**Searching among crystals of space group Pmm2 for a given maximum zone-centre phonon frequency without LO shift**

The question was which of 15 crystals of space group Pmm2 would reach a maximum zone-centre phonon frequency without LO shift of 213.14 cm⁻¹, to within 20.00 cm⁻¹. To answer it, the maximum zone-centre phonon frequency without LO shift was calculated for one candidate after another with SevenNet-0, using SevenNet. The known mean atomic mass of the candidates is listed in the next table.

| candidate | mean atomic mass (u) |
|---|---|
| NiIrSi2 | 77 |
| CaMgAsI | 67 |
| CrMoN2 | 44 |
| Ca2NbBiO6 | 48 |
| Sr2NbBiO6 | 57 |
| ZrHf2NbO8 | 56 |
| Si5Ge3 | 45 |
| NiCu5Sn2 | 77 |
| Mg2HfTiO6 | 37 |
| Fe2CoNi2Pt3 | 109 |
| ZnHg2PbTe4 | 148 |
| ZrHfGe2O6 | 51 |
| Sr2ZrSnO6 | 48 |
| Ba2NbBiO6 | 67 |
| HfTiW2Si4 | 88 |

Earlier results for crystals of space group Pmm2 showed that those with a higher mean atomic mass mostly had a lower maximum zone-centre phonon frequency without LO shift, and this was used to guide the choice of candidates.

The search began with Si5Ge3. Its maximum zone-centre phonon frequency without LO shift came out as 383.86 cm⁻¹. The value was too high. The next candidate therefore had a higher mean atomic mass: CaMgAsI, with 67 u, which gave 274.28 cm⁻¹. Because the result was too high, the search turned to a higher mean atomic mass. NiIrSi2, with a mean atomic mass of 77 u, gave 365.86 cm⁻¹. The result for NiIrSi2 did not follow the rule of thumb and moved away from the target. Other factors besides the mean atomic mass must have played a part, and the search went on. To bring the value down, a candidate with a higher mean atomic mass was needed. The choice was HfTiW2Si4, at 88 u, and its result was 430.36 cm⁻¹. The result for HfTiW2Si4 moved away from the target, against the rule of thumb, which showed that the mean atomic mass was not all that mattered. The search continued. Since the result was above the target, I moved to a higher mean atomic mass and took Fe2CoNi2Pt3 (109 u). This gave 198.41 cm⁻¹. Since this was close enough to 213.14 cm⁻¹, this crystal was the one looked for and the search ended after five runs.